## Selecting a crystal by mean nearest-neighbour distance among crystals of space group Pmma

PBEsol calculations in GPAW 26.7.0 are run one candidate at a time to find which of 8 crystals of space group Pmma has a mean nearest-neighbour distance of 2.01 Å, within 0.03 Å.

The mean atomic mass of each candidate is already known and is listed below.

```
candidate  mean atomic mass (u)
Si3Ge                        39
IrMo                        144
GeC                          42
SiC                          20
SnC                          65
NbIr                        143
Te                          128
PtMo                        146
```

Earlier results for crystals of space group Pmma show that those with a higher mean atomic mass mostly have a larger mean nearest-neighbour distance, and this guides the choice. First, NbIr is calculated, giving 2.74 Å. Since the result is too high, SnC is chosen for its lower mean atomic mass (65 u). It gives 2.03 Å. This matches the target of 2.01 Å within the tolerance, and after two runs the crystal sought has been found.